**Tuning the lattice parameter c of GaIn3TeSe3 (P3m1): a search over share of Ga replaced by Al**

At which share of Ga replaced by Al does the lattice parameter c of GaIn3TeSe3 (P3m1) come to 16.8215 Å, within 0.0005 Å? Calculations with PET-MAD-S 1.6+D3(BJ), run in UPET, are used to find out. Calculations are available only at 0, 33.3, 66.7 and 100 %.

Starting at 33.3 %, the result is 16.8187 Å. The value is below the target. One run alone does not indicate the direction, so a second is made at 100 %, giving 16.8217 Å. That is close enough to the target of 16.8215 Å, and the search stops after two runs.